The question is at which pressure the lattice parameter a of TaNb3N4 (C2/m) comes to 10.3117 Å, within 0.0050 Å. The runs use r2SCAN in VASP. Calculations can be done at 0, 2.5, 5 and 10 GPa and at no other setting.

First run at 0 GPa. Result: 10.3210 Å.

Result so far: too high. From physics, pressure usually shortens the lattice parameters. The search therefore continues with 5 GPa, which gives 10.2738 Å.

Since the target lies between the results at 0 GPa and 5 GPa, the next run is at 2.5 GPa. It gives 10.2977 Å.

The search ends without a match. The target 10.3117 Å lies between the results for 0 GPa and 2.5 GPa. These are neighbouring settings. Both results miss the tolerance. Setting 0 GPa comes closest, at 10.3210 Å. Linear interpolation gives about 1.0 GPa.